Which of 12 crystals of space group Imm2 has a minimum direct gap of 0.602 eV, within 0.100 eV? The minimum direct gap is computed one candidate at a time with PBE in CP2K 2026.2. Relaxation was done separately, with PBEsol. Candidates and their known mean atomic mass:

```
candidate   mean atomic mass (u)
CaZrAl2O6                     28
Ga3As2P                       65
BaSrMgO3                      50
Si2Ge3SnN8                    36
SrZrAl2O6                     33
Si3Ge3N8                      30
Zn2GeO3                       42
BaZrAl2O6                     38
Al2In3As5                     77
Mg2Cd3O5                      47
Si2GeSnO8                     31
AlGa4As5                      68
```

Among crystals of space group Imm2, those with a higher mean atomic mass have mostly had a smaller minimum direct gap in earlier results. That guides which candidate to try.

First candidate BaZrAl2O6, result 3.346 eV. Too high. A higher mean atomic mass should help, so Al2In3As5 (77 u) comes next and yields 0.465 eV. Too low. A lower mean atomic mass should help, so the next candidate is Ga3As2P, with a mean atomic mass of 65 u. It gives 0.872 eV. Linear estimate: the target sits at a mean atomic mass near 73 u. Of the remaining candidates, AlGa4As5 (68 u) is closest, giving 0.625 eV. AlGa4As5 meets the target with 0.625 eV, against 0.602 eV, after four runs.